Among 11 crystals of space group P-42m, a crystal with a mean nearest-neighbour distance of 2.4324 Å, within 0.0300 Å, was sought. Candidates were calculated one after another with PBE in CP2K.

The candidates and their known values of mean atomic mass were as follows.

```
candidate   mean atomic mass (u)
AlGaB2P4                      30
AlGa2BP4                      38
Zr2HfTiO8                     45
In4Sb2AsP                    101
Li2NbAgS4                     43
ZnGa2S4                       48
Zr2HfTiSe8                    87
Zr2HfTiS8                     55
Si6GeSn                       45
ScAl2GaN4                     28
Al2GaInN4                     37
```

The choice of candidates followed earlier results for crystals of space group P-42m, in which a higher mean atomic mass mostly came with a larger mean nearest-neighbour distance.

In4Sb2AsP was calculated first and gave 2.7070 Å.

A result that high called for a lower mean atomic mass. The next candidate, Zr2HfTiSe8, with a mean atomic mass of 87 u, gave 2.5993 Å.

This was too high, so a crystal with a lower mean atomic mass came next: Zr2HfTiS8, with 55 u. It gave 2.4474 Å.

After three runs, Zr2HfTiS8 was found to meet the target of 2.4324 Å, with 2.4474 Å.